### Tuning the minimum direct gap of TiSiC2 (R3m) by strain along [0001] under uniaxial stress

The question is which strain along [0001] under uniaxial stress brings the minimum direct gap of TiSiC2 (R3m) to 1.319 eV, with a tolerance of 0.004 eV. It is answered with PBEsol calculations in VASP. No runs can be made at settings other than -1.6, -0.8, 0, +0.8 and +1.6 %.

A first run at +0.8 % yields 1.335 eV. Too high so far. To find out which way to go, a second run is made at 0 %, with the result 1.357 eV.

From a straight line through the two latest points, the target lies at about +1.38 %. At +1.6 %, the nearest setting, the result is 1.317 eV. With this result the target of 1.319 eV is met within the tolerance, after three runs in total.